For Ag3Sb (Pmm2), the Fermi velocity depends on strain along [100] under uniaxial stress. Which value gives 8.67 ×10⁵ m/s, within 0.03 ×10⁵ m/s? r2SCAN calculations in VASP decide. Each run must use one of the listed settings. These are -1.6, -0.8, 0, +0.8 and +1.6 %.

The first run, at 0 %, gives 8.80 ×10⁵ m/s.

The result is too high. One run says nothing about direction. So -0.8 % is tried. The result is 8.67 ×10⁵ m/s. It meets the tolerance. In total the search took two runs.